### Screening crystals with the half-Heusler structure for a given density

Which of these 14 crystals with the half-Heusler structure has a density of 9.8 g/cm³, within 0.2 g/cm³? To find out, we calculate the density candidate by candidate, with r2SCAN in VASP.

For every candidate the mean atomic mass is known in advance, as listed below.

| candidate | mean atomic mass (u) |
|---|---|
| ZrCoSb | 91 |
| NiSiAs | 54 |
| NbRuAs | 90 |
| LiPtSi | 77 |
| TiCoBi | 105 |
| RbNaSe | 62 |
| ZrCoAs | 75 |
| LiScSn | 57 |
| DyNiSb | 114 |
| TmNiBi | 146 |
| TiPtSi | 90 |
| ZrCoBi | 120 |
| InNiBi | 127 |
| ScAuSi | 90 |

For crystals with the half-Heusler structure, earlier results suggest a simple trend: the mean atomic mass and the density tend to rise together, so a higher mean atomic mass mostly means a higher density. We let this trend guide the search.

The first candidate is TiPtSi, and its density comes out as 8.9 g/cm³.

This is too low, so we turn to a crystal with a higher mean atomic mass: TiCoBi, whose mean atomic mass is 105 u. It gives 9.8 g/cm³.

So TiCoBi is the crystal we were looking for, with a value of 9.8 g/cm³. It took two runs to find it.